Of 11 crystals of the CsCl type, one is sought whose Fermi velocity is 2.685 ×10⁵ m/s, within 0.300 ×10⁵ m/s. Runs use PBEsol in ABINIT, one candidate after another. The structures had been relaxed beforehand with PBE.

The table lists the mean atomic mass of each candidate, which is already known.

| candidate | mean atomic mass (u) |
|---|---|
| FePd | 81.13 |
| MnFe | 55.39 |
| FeCo | 57.39 |
| TaNb | 136.93 |
| LuHg | 187.78 |
| RuMo | 98.51 |
| InAu | 155.89 |
| AlCo | 42.96 |
| LuAu | 185.97 |
| InAg | 111.34 |
| PbTe | 167.40 |

Among crystals of the CsCl type, a higher mean atomic mass has mostly gone with a higher Fermi velocity in earlier results. The search uses this as a guide, within crystals of the CsCl type. InAu is calculated first and gives 10.685 ×10⁵ m/s. Too high. The next candidate should have a lower mean atomic mass, so AlCo (42.96 u) is tried. It gives 2.834 ×10⁵ m/s. This is the crystal in question, and the search ends.